At which pressure does CaZrAl2O6 (R32) reach a lattice parameter c of 12.5643 Å, within 0.0060 Å? We answer this with rigid-ion Morse calculations in LAMMPS. Only the settings 0, 1.5, 3 and 4.5 GPa are available for runs.

Starting at 4.5 GPa, the calculation yields 12.4880 Å. The value so far is too low. Since pressure usually shortens the lattice parameters, the next run uses 1.5 GPa, which gives 12.5649 Å. This lies within the tolerance of the target, so the search ends after two runs.